Screening of crystals that contain calcium by mean nearest-neighbour distance

The task is to find a crystal with a mean nearest-neighbour distance of 2.525 Å, within 0.040 Å, among 12 crystals that contain calcium. Calculations run one by one with PBE in GPAW 26.7.0. Known mean atomic mass of each candidate:

<table>
<tr><th>candidate</th><th>structure</th><th>mean atomic mass (u)</th></tr>
<tr><td>CaGa2GeTe</td><td>P6_3mc</td><td>75.95</td></tr>
<tr><td>SrCaFe2Bi4</td><td>P4mm</td><td>134.41</td></tr>
<tr><td>Ca2ZrTiO6</td><td>I4/m</td><td>31.52</td></tr>
<tr><td>CaSn2PbO6</td><td>Amm2</td><td>58.07</td></tr>
<tr><td>Ca2ZrSnO6</td><td>P4/mmm</td><td>38.61</td></tr>
<tr><td>Ca3Pb</td><td>Cu3Au type</td><td>81.86</td></tr>
<tr><td>CaZrAl2O6</td><td>R32</td><td>28.13</td></tr>
<tr><td>Ca2AsBr</td><td>P-6m2</td><td>58.75</td></tr>
<tr><td>BaCaTi4Pb2O12</td><td>Amm2</td><td>48.76</td></tr>
<tr><td>CaMgNCl</td><td>I-4m2</td><td>28.46</td></tr>
<tr><td>CaCo2Ge2</td><td>I4/mmm</td><td>60.64</td></tr>
<tr><td>SrCaCu2S4</td><td>P4/mmm</td><td>47.88</td></tr>
</table>

Earlier results for crystals that contain calcium show a trend. Those with a higher mean atomic mass mostly have a larger mean nearest-neighbour distance. This guides the choice of the next candidate.

Starting candidate: Ca2ZrSnO6, with 2.201 Å.

That is too low. Next comes a crystal with a higher mean atomic mass: CaSn2PbO6, at 58.07 u. It gives 2.106 Å.

The result for CaSn2PbO6 moved away from the target, against the rule of thumb. The mean atomic mass is not all that counts. The search goes on. As the value fell short of the target, the next candidate was Ca3Pb, whose mean atomic mass was higher at 81.86 u. The result was 3.593 Å.

The two latest results on a straight line point to a mean atomic mass near 64.77 u. Of the remaining crystals, CaCo2Ge2 is closest, with 60.64 u. It gives 2.496 Å.

The target was 2.525 Å. This crystal meets it. No further candidates are needed.